I wanted to find the pressure at which the minimum direct gap of ScInO3 (C2/m) reaches 4.722 eV, within 0.020 eV, using HSEsol calculations in VASP. The geometries come from a prior relaxation with PBEsol. Only the settings 0, 2.5, 5 and 10 GPa are open to me for calculations.

Starting point: 0 GPa, result 4.539 eV. Because the first result was too low at the extreme setting, only one side of the range is left to search. I took 2.5 GPa next and obtained 4.636 eV. The linear estimate from the two latest runs is 4.7 GPa. Taking the nearest setting, 5 GPa, I obtained 4.729 eV. The result lies within the tolerance of the target, so no further runs are needed.